## Screening of crystals that contain tungsten for maximum zone-centre phonon frequency without LO shift

Among 10 crystals that contain tungsten, a crystal is sought whose maximum zone-centre phonon frequency without LO shift equals 196 cm⁻¹, within 10 cm⁻¹. Each candidate is calculated in turn with PET-MAD-S 1.6 in UPET 0.3.1.

The following table lists the mean nearest-neighbour distance of each candidate, known from earlier calculations.

\begin{tabular}{lrr}
\hline
candidate & structure & mean nearest-neighbour distance (Å) \\
\hline
ZrW2C3 & P-3m1 & 2.21 \\
WMoC & P2\_12\_12 & 2.10 \\
NbW2Si6 & C2/m & 2.62 \\
TiWSi2Ge2 & F222 & 2.55 \\
Ta2W2Mo & Fmm2 & 2.74 \\
VW2Si4Ge2 & Fmmm & 2.59 \\
Ta2NbWS8 & P2/m & 2.42 \\
ZrHf2WSi4 & Pmm2 & 2.61 \\
NbWSiC & Pmm2 & 2.31 \\
WSiC2 & P-4m2 & 1.93 \\
\hline
\end{tabular}

For crystals that contain tungsten, earlier results indicate that the maximum zone-centre phonon frequency without LO shift is mostly lower where the mean nearest-neighbour distance is larger. This trend guides the choice.

The search starts with NbW2Si6, whose maximum zone-centre phonon frequency without LO shift is found to be 420 cm⁻¹.

Since the result exceeds the target, the next candidate is Ta2W2Mo, with a larger mean nearest-neighbour distance of 2.74 Å. Its result is 197 cm⁻¹.

Since its value falls within the tolerance, this crystal is the one sought.